A search through crystals that contain fluorine for a given density

This search aims to find which of 9 crystals that contain fluorine reaches a density of 2.96 g/cm³, to within 0.20 g/cm³. The calculations use optB86b-vdW in VASP 6.6.1, one crystal after another.

For every candidate, the mean atomic mass is known in advance and given in the following table.

| candidate | structure | mean atomic mass (u) |
|---|---|---|
| RbWN2F | P4/mmm | 63 |
| RbWP2F | P4/mmm | 70 |
| RbF | rock salt | 52 |
| AgF | rock salt | 63 |
| K2SiF6 | Fm-3m | 24 |
| KCoF3 | P4/mmm | 31 |
| NaHF2 | R-3m | 15 |
| CsF | rock salt | 76 |
| TlCoF3 | P4/mmm | 64 |

The choice is guided by a trend seen in earlier results for crystals that contain fluorine: those with a higher mean atomic mass mostly have a higher density as well. For KCoF3, the first crystal tried, the result is 3.88 g/cm³. Since the value is above the target, the search moves to a crystal with a lower mean atomic mass, namely K2SiF6 (24 u), which gives 2.84 g/cm³. The result sits close enough to the target to settle the matter, and the search ends with this crystal after two runs.